Of 11 crystals with the wurtzite structure, which reaches an elastic constant C12 of 51.2 GPa (tolerance 3.0 GPa)? Each candidate is calculated in turn with MACE-MPA-0+D3(BJ) in MACE.

Known formation energy per candidate, taken from previous calculations:

| candidate | formation energy (eV/atom) |
|---|---|
| AlN | -1.553 |
| InP | -0.174 |
| InN | -0.049 |
| CdS | -0.685 |
| GaN | -0.637 |
| ZnTe | -0.382 |
| GaSb | -0.117 |
| CdTe | -0.358 |
| ZnS | -0.865 |
| InAs | -0.191 |
| InSb | -0.044 |

The choice of candidate relies on earlier results for crystals with the wurtzite structure, in which a higher formation energy mostly came with a lower elastic constant C12.

Starting with GaN, the elastic constant C12 comes out as 112.4 GPa. The result is too high. The next candidate is InSb, with a higher formation energy of -0.044 eV/atom. It gives 38.8 GPa. Linear estimate from the last two results: formation energy about -0.144 eV/atom. Closest remaining candidate GaSb (-0.117 eV/atom) gives 41.5 GPa. Being below the target, this result points to a crystal with a lower formation energy. InAs, whose formation energy is -0.191 eV/atom, gives 50.2 GPa. The target was 51.2 GPa, and this crystal meets it. Search stopped after four runs.